### Search over biaxial strain in the (11-20) plane for a target minimum direct gap of SiO2 (P3_221)

A search was made for the biaxial strain in the (11-20) plane that brought the minimum direct gap of SiO2 (P3_221) to 6.714 eV, within 0.007 eV, using calculations with r2SCAN+D3(BJ) in VASP. These calculations were performed on structures relaxed in advance with PBEsol. Runs were possible only at the following settings: -1.5, -0.75, 0, +0.75 and +1.5 %.

A first calculation was carried out at 0 % and gave 6.817 eV. Being too high, the result called for a second run, since one run alone did not indicate the direction. At −1.5 %, the value was 6.860 eV. The change had been in the wrong direction, so a run at +0.75 %, on the other side, followed and gave 6.771 eV. From a linear estimate based on the last two runs, the target was expected at about +2.19 %. The next run, at +1.5 %, gave 6.717 eV. The value was within the tolerance, so the search concluded after four runs.